Determination of the share of P replaced by As that yields a target density in In4SbP3 (P-43m)

The aim is to identify the share of P replaced by As for which In4SbP3 (P-43m) exhibits a density of 5.100 g/cm³ within 0.020 g/cm³. The calculations employ LAK as implemented in VASP. In the present work, only the settings 0, 33.3, 66.7 and 100 % were accessible to calculation.

The search starts at 0 % and returns 4.788 g/cm³. A result that is too low at the outermost setting leaves only one direction open. The subsequent run therefore used 33.3 %, for which the value was 4.971 g/cm³. A linear estimate based on the last two runs places the target near 57 %. The closest available setting is 66.7 %, which yields 5.114 g/cm³. With this result inside the tolerance, the search is complete after three runs in total.